# Finding the biaxial strain in the (001) plane that gives Mg2SiSnN4 (I-4) a chosen volume per atom

The question here is at which biaxial strain in the (001) plane the volume per atom of Mg2SiSnN4 (I-4) reaches 12.35 Å³, within 0.01 Å³. I answered it with PBEsol calculations in Quantum ESPRESSO. The set of possible settings is 0, +1.5, +3 and +4.5 %, and no others can be run.

The first calculation is at 0 %. The result is 12.20 Å³. So far the result is too low. Since stretching a crystal usually gives it more volume, the next setting should be +3 %. The run with +3 % gives 12.36 Å³. This is within the tolerance. The search is complete.